Finding the biaxial strain in the (010) plane that gives Sr3ZrSn2O9 (Cmmm) the wanted minimum direct gap

To find the biaxial strain in the (010) plane that brings the minimum direct gap of Sr3ZrSn2O9 (Cmmm) to 3.4 eV, within a tolerance of 0.1 eV, a sequence of SCAN calculations was run with VASP 6.6.1. The crystal structures used here had previously been relaxed with PBEsol. Because runs can be performed only at -2, -1, 0, +1 and +2 %, the discussion that follows is confined to these settings.

The opening run is made at 0 % and returns 3.7 eV. Being too high, the value calls for a second run to find the direction, and at +2 % this yields 3.4 eV. The run at +2 %, giving 3.4 eV, satisfies the target, and the search ends after two runs.